The aim is to find the thickness of a film with (10-10) faces that brings the density of states near the Fermi level of MnCdTe2 (P-3m1) to 0.34 states/eV per atom, within a tolerance of 0.01 states/eV per atom. The calculations are carried out with PBEsol in SIESTA. Prior to these calculations, all structures had been relaxed using PBE. Only the settings 3.7, 7.3, 11 and 14.7 Å were available for the calculations.

The first run, at 14.7 Å, gave 0.27 states/eV per atom. Since the first run already sat at the end of the range and fell short of the target, the only settings left to test are on the opposite side. Setting 7.3 Å was taken next and gave 0.34 states/eV per atom. This result falls within the accepted tolerance around the target of 0.34 states/eV per atom. No further setting was tested.